The question is which share of As replaced by Sb gives GaIn5As6 (Cm) a volume per atom of 31.059 Å³, with a tolerance of 0.300 Å³. Runs with AM05 in SIESTA 5.4.2 settle it. We can run the calculation only at 0, 16.7, 50, 83.3 and 100 %.

At 0 %, the starting point, the calculation yields 27.878 Å³. With the first run at the outermost setting and its value too low, all remaining settings lie on a single side. The calculation therefore continues with 50 %, which yields 31.026 Å³. The value falls within the tolerance, which concludes the search.